For ZnGa2CdCu2S6 (P1), the biaxial strain in the (001) plane giving a strain normal to the plane of -1.7 % within 0.2 % is searched for, using PBEsol as implemented in the unnamed code. The settings considered here are restricted to -2.4, -1.2, +1.2 and +2.4 %.

Starting at -1.2 %, the calculation gives 0.9 %.
It is known that a crystal that is stretched in a plane usually gets thinner across it. With the current value too high, the calculation was therefore repeated at +2.4 %, which yielded -1.6 %.
With this value, the target of -1.7 % is met within the tolerance, so the search was ended after two runs.